**The minimum direct gap as a criterion for choosing among crystals of three elements**

We seek, among 13 crystals of three elements, a crystal whose minimum direct gap is 3.0 eV, to within 0.2 eV. Candidates are calculated one after another with PBE0@PBE in GPAW. The structures used here come from an earlier relaxation with PBEsol. The following table gives the known mean atomic mass of each candidate.

| candidate | mean atomic mass (u) |
|---|---|
| SiGeO4 (P321) | 27 |
| SrHfO3 (I4/mcm) | 63 |
| MgZnTe2 (R3m) | 86 |
| NaAgBr2 (R-3m) | 73 |
| ZrSn3S8 (R-3m) | 59 |
| ZnCd2Te3 (Cmc2_1) | 112 |
| Al5GaP6 (Cm) | 33 |
| Si3GeO8 (Pmmm) | 24 |
| YNbO4 (P2_1) | 41 |
| LaTa3O9 (C2/m) | 64 |
| Si3GeO8 (C2/m) | 24 |
| Pb4TeS3 (Cm) | 132 |
| Cd2TeSe (Cm) | 108 |

Among crystals of three elements, a higher mean atomic mass has in earlier results mostly gone together with a smaller minimum direct gap. The search draws on this tendency.

The first candidate is Pb4TeS3. Its minimum direct gap comes out as 2.1 eV. This is too low, so a crystal with a lower mean atomic mass comes next. It is ZnCd2Te3, with a mean atomic mass of 112 u, and it gives 2.3 eV. Through the two latest results we draw a straight line, which meets the target near a mean atomic mass of 42 u. We take YNbO4, with 41 u, and obtain 5.6 eV. The value lies above the target. A higher mean atomic mass is called for, and MgZnTe2, at 86 u, gives 2.9 eV. This lies within the tolerance. This crystal is the one that was sought.